This search asks which of 14 crystals of space group Imm2 reaches a longitudinal speed of sound of 4.6 km/s, within 0.2 km/s. The longitudinal speed of sound is computed for a single candidate at each step, with SevenNet-l3i5 in SevenNet.

We already have the mean atomic mass for all candidates, as listed below.

```
candidate    mean atomic mass (u)
ZnCdHgSe3                     103
YGaCu2O4                       44
Zr3HfNbN5                      62
ZrSi2Ge2C                      51
Hf2Ti2VN5                      57
TaNbP2                         84
SiGe9                          68
Hg3TeSe2                      148
TiMoP2                         51
Si3GeC2                        30
Cd7Te2Se2S3                    93
Zr2NbCN2                       53
FeCoNiSi6                      38
ZnCdHgS3                       79
```

Earlier results give us a hint for crystals of space group Imm2. Those whose mean atomic mass is higher mostly have a longitudinal speed of sound that is lower, so we pick candidates with that in mind.

Our first calculation is for ZnCdHgSe3, and it gives a longitudinal speed of sound of 3.4 km/s. That is too low, so the next candidate should have a lower mean atomic mass: ZnCdHgS3, with 79 u. It gives 3.8 km/s. A straight line through the last two results puts the target at a mean atomic mass of about 31 u. Of the crystals left, Si3GeC2 comes nearest, at 30 u, and gives 7.6 km/s. Drawing a straight line through the two latest results suggests a mean atomic mass of about 69 u. The closest remaining candidate is SiGe9 (68 u), which gives 4.7 km/s. This is close enough, so the search ends with this crystal after four runs.